## Target net spin moment per atom outside the frozen 4f shells among crystals that contain europium

The search covers 12 crystals that contain europium, with a target net spin moment per atom outside the frozen 4f shells of 0.85 μB and a tolerance of 0.07 μB. The net spin moment per atom outside the frozen 4f shells of one candidate at a time is calculated with PBE+U in VASP.

The volume per atom of each candidate is known from earlier calculations and is listed below.

```
candidate     structure  volume per atom (Å³)
SmEu2InCo3         Cmcm                  22.9
EuTmAu8B2        P6/mmm                  18.7
EuTm2O4            Pnma                  14.3
PrEu2Zn2Al10       Imm2                  20.8
EuTmB12          P4/mmm                  10.0
EuErPd8B2        P6/mmm                  16.4
EuDy3Zn5Si6      Cmc2_1                  19.8
EuTb2Pd3           Pnma                  23.9
Eu2TmReC7          Cmcm                  12.5
EuTmIr2Ge4         Immm                  19.9
Sm7Eu4Mg9Ni4       Cmmm                  26.5
Eu3Dy2Rh3      P6_3/mcm                  25.6
```

Earlier results for crystals that contain europium show that a larger volume per atom mostly comes with a larger net spin moment per atom outside the frozen 4f shells. This trend guides the choice of candidates. First, EuDy3Zn5Si6 is calculated. Its net spin moment per atom outside the frozen 4f shells is 0.00 μB. The value lies below the target, so Eu3Dy2Rh3, whose volume per atom is larger at 25.6 Å³, is calculated next. It gives 2.69 μB. Linear estimation from the last two results places the target near a volume per atom of 21.6 Å³. The closest remaining candidate is PrEu2Zn2Al10, at 20.8 Å³, which gives 0.94 μB. Drawing a straight line through the two latest results gives a volume per atom of roughly 20.6 Å³. Among the candidates left, EuTmIr2Ge4 (19.9 Å³) is closest and gives 0.88 μB. This lies inside the tolerance, which identifies this crystal as the one sought.